# The pressure that gives TiMnO3 (R3c) a chosen lattice parameter a

The task is to find a pressure for TiMnO3 (R3c). At that pressure, the lattice parameter a should be 5.200 Å, within 0.004 Å. Calculations with rigid-ion Morse in LAMMPS answer this. The settings at which a calculation may be performed are restricted to 0, 2.5, 5, 7.5 and 10 GPa.

The search begins at 10 GPa. There the value is 5.180 Å. So far the result was too low. It is known that pressure usually shortens the lattice parameters. That pointed to 7.5 GPa as the next setting. The run gave 5.197 Å. This result is within the tolerance. In total the search used two runs.